Question: which of 9 crystals that contain tantalum reaches a reflectance at 589 nm of 58.30 %, to within 2.00 %? Candidates are run one after another with SCAN in VASP.

Earlier calculations give the band gap of each candidate, listed below.

| candidate | band gap (eV) |
|---|---|
| ScTaSn2O6 (Fm-3m) | 2.2 |
| BaTa2Bi2O9 (I4/mmm) | 2.4 |
| TaAg3 (P4/mmm) | 0.0 |
| TaP (I4_1md) | 0.0 |
| Zr2TiTaN2 (Amm2) | 0.0 |
| LaTaSn2O6 (Fm-3m) | 1.5 |
| Ta7Ag (Im-3m) | 0.0 |
| Ta2PbBi2O9 (I4/mmm) | 2.1 |
| TaAg (CsCl type) | 0.0 |

In earlier results for crystals that contain tantalum, the ones with a larger band gap have mostly had a lower reflectance at 589 nm. We use this to pick the next candidate.

First up is ScTaSn2O6. Its reflectance at 589 nm comes out at 24.40 %. That is too low, so next comes a crystal with a smaller band gap: TaAg3, at 0.0 eV. It gives 58.92 %. That matches the target of 58.30 %, so the search ends here.